Goal: find, among 10 crystals of space group P3m1, one with an effective electron mass of 0.30 mₑ (±0.01 mₑ). Each candidate is calculated in turn with LAK in VASP 6.6.1. The structures were relaxed with r2SCAN beforehand. The minimum direct gap of every candidate is already known from previous calculations:

| candidate | minimum direct gap (eV) |
|---|---|
| GaAlN2 | 3.5 |
| Zn2Cd4Se5S | 1.5 |
| MgCd7Se8 | 1.6 |
| AlGaInP3 | 2.0 |
| AlInSbP | 0.8 |
| AlGaBN3 | 4.2 |
| Zn2SeS | 2.5 |
| Zn6SeS5 | 2.7 |
| Al5InSb4As2 | 1.0 |
| CaZn5O6 | 1.4 |

The choice uses a trend from earlier results for crystals of space group P3m1: where the minimum direct gap is larger, the effective electron mass is mostly larger too.

Starting with Zn2Cd4Se5S: 0.14 mₑ. Too low. A larger minimum direct gap should help, so the next candidate is GaAlN2, with a minimum direct gap of 3.5 eV. It gives 0.30 mₑ. That is the one, so no further candidates need to be checked.